Screening crystals that contain scandium by their effective electron mass

Our task is to find a crystal. It should have an effective electron mass of 0.320 mₑ, within 0.040 mₑ. The candidates are 10 crystals that contain scandium, and we calculate them one by one with PBE in the unnamed code. Earlier calculations give the band gap of each candidate. The table below lists these values.

| candidate | structure | band gap (eV) |
|---|---|---|
| ScZnTlO4 | R3m | 0.92 |
| ScGa3O6 | R3 | 3.08 |
| Sc2Al3BN6 | Cm | 2.55 |
| ScZn4InO7 | P6_3/mmc | 1.24 |
| LaScAl2O6 | P-3m1 | 3.51 |
| ScAlO3 | cubic perovskite | 1.44 |
| Sc3AlN4 | C2/m | 0.35 |
| BaLiScTeO6 | F-43m | 1.48 |
| Sc2TaNbO8 | P2 | 3.64 |
| YMgScO4 | Aem2 | 3.64 |

The band gap is a good guide here. For crystals that contain scandium, earlier results show that a larger band gap mostly means a larger effective electron mass. We choose candidates with this in mind. Let us begin with Sc2TaNbO8. Its effective electron mass is 1.986 mₑ. The value lies above the target. The next candidate should have a smaller band gap. Sc3AlN4 has 0.35 eV, and it gives 0.287 mₑ. Sc3AlN4 is the answer. It gives 0.287 mₑ, which meets the target of 0.320 mₑ. This took two runs.